A search was made for the biaxial strain in the (001) plane that brought the density of SnGeSiC (Cm) to 5.08 g/cm³, within 0.02 g/cm³, using calculations with PBE in VASP. No settings other than -3, -1.5, 0, +1.5 and +3 % could be used for the runs.

At 0 %, the initial calculation yielded 5.12 g/cm³. The current value was too high, and because stretching a crystal usually lowers its density, the search turned to the side this implied. At +1.5 % the result was 5.02 g/cm³. The search therefore found no suitable setting. Of the two neighbouring settings 0 % and +1.5 %, whose results lay on either side of the target of 5.08 g/cm³, 0 % was closer, with 5.12 g/cm³. Linear interpolation gave an estimate of about +0.6 %.